Which of the films that contain chromium has the wanted net spin moment per atom

Among 13 films that contain chromium, we look for a net spin moment per atom of 1.613 μB, within 0.020 μB. Calculations with PBEsol in Quantum ESPRESSO 7.5 handle one candidate at a time. The following table shows the mean nearest-neighbour distance of each candidate. These values come from earlier calculations.

\begin{tabular}{lrrr}
\hline
candidate & crystal structure & film & mean nearest-neighbour distance (Å) \\
\hline
Ti2CrN3(10-10) & P-3m1 & 10.3 Å & 1.96 \\
Li2CrF6(100) & P4\_2/mnm & 6.9 Å & 1.79 \\
TiCrN2(110) & P4/mmm & 6.2 Å & 2.04 \\
CsCrCl3(100) & C2/m & 18.6 Å & 2.60 \\
CrRu2Si(110) & Heusler & 6.2 Å & 2.48 \\
CrPbO4(010) & Cmmm & 10.1 Å & 1.95 \\
CrFeNiCu(110) & P4mm & 3.4 Å & 2.34 \\
CrPdSbP(10-10) & – & 7 Å, P at the surface & 2.49 \\
TaCrC2(10-10) & R-3m & 5.3 Å & 1.93 \\
VCrO4(110) & Cmcm & 13.8 Å & 1.74 \\
NbCrO4(100) & I-4m2 & 3.9 Å & 1.87 \\
Cr2SbTe(11-20) & P-6m2 & 8.0 Å & 2.67 \\
NaCrSe2(11-20) & R-3m & 7.4 Å & 2.55 \\
\hline
\end{tabular}

The choice of candidates draws on a trend seen in films that contain chromium. There, a larger mean nearest-neighbour distance mostly goes with a larger net spin moment per atom.

The first candidate is TaCrC2(10-10). Its net spin moment per atom comes out at 0.061 μB. This is below the target. A candidate with a larger mean nearest-neighbour distance should help, and Cr2SbTe(11-20) has one, at 2.67 Å. Its result is 1.617 μB. That result is close enough to the target of 1.613 μB. The search ends with this crystal.